Which of 14 crystals that contain zinc has a band gap of 2.01 eV, within 0.08 eV? To find out, the band gap was calculated for one candidate after another with LDA in Quantum ESPRESSO.

Earlier calculations give the mean nearest-neighbour distance for every candidate, as shown in the following table.

```
candidate	mean nearest-neighbour distance (Å)
Ba3ZnCd2 (P-3m1)	3.47
ZnSe (NiAs type)	2.62
BaZn2AsP (P3m1)	2.60
MgZn2Se3 (P3m1)	2.43
MgZnCu (Imma)	2.59
MgZnO2 (R-3m)	2.09
Sr2ZnMoO6 (Fm-3m)	2.08
ZnAg3 (C2/m)	2.71
CdZnS2 (P-4m2)	2.35
ZnCd3S4 (P-43m)	2.38
ZnHgF4 (Cmmm)	2.03
ZnGeN2 (P-6m2)	1.85
RbZn2Al2 (I4/mmm)	2.76
MgZnO2 (P-4m2)	1.95
```

Earlier results for crystals that contain zinc show that those with a larger mean nearest-neighbour distance mostly have a smaller band gap, and this was used to guide the choice of candidates.

First, ZnCd3S4 was calculated, and the result is 1.13 eV. Since the result is too low, I moved to MgZnO2 (P-4m2), whose mean nearest-neighbour distance is smaller at 1.95 Å, and this gives 2.04 eV. Since this is within the tolerance, the search ended here with the crystal that was being looked for, having needed two runs.